The pressure that brings the density of states near the Fermi level of Pt (fcc) to 1.74 states/eV per atom ± 0.01 states/eV per atom is sought, using PBEsol in VASP 6.6.1. Only the following settings are available for runs: 0, 2.5, 5 and 10 GPa.

A first calculation at 10 GPa yields 1.70 states/eV per atom. The opening run at the end of the available range fell short of the target. With one side excluded, 5 GPa is tried next. It gives 1.74 states/eV per atom. The search ends at 5 GPa: 1.74 states/eV per atom meets 1.74 states/eV per atom, after two runs.